Among 11 crystals that contain zinc, one with a mean nearest-neighbour distance of 2.3339 Å ± 0.0200 Å is sought. Each candidate is calculated in turn, using LDA in CP2K 2026.2.

The table lists the mean atomic mass of each candidate, known beforehand.

| candidate | structure | mean atomic mass (u) |
|---|---|---|
| Zn7Se3S4 | R3m | 58.77 |
| ZnCd2Br4F2 | Immm | 71.98 |
| Zn3SiGe2N6 | C2/m | 37.79 |
| Zn2Cd2SeS3 | P3m1 | 66.34 |
| ZnPb2SeS2 | P3m1 | 103.81 |
| Zn5CdS5O | P3m1 | 51.30 |
| ZnSe3N | C2/m | 63.26 |
| Zn2HgSbP | P4mm | 96.82 |
| Zn2TeSe | Cm | 84.33 |
| ZnAlAsSe | R3m | 61.56 |
| CaZnSeS | R3m | 54.12 |

Earlier results for crystals that contain zinc show that those with a higher mean atomic mass mostly have a larger mean nearest-neighbour distance. This guides the choice of candidates. First candidate: Zn2TeSe. Its mean nearest-neighbour distance is 2.4756 Å. Above target. ZnCd2Br4F2, whose mean atomic mass is lower at 71.98 u, gives 2.3227 Å. With a target of 2.3339 Å, this crystal meets the criterion, and no further crystals are needed.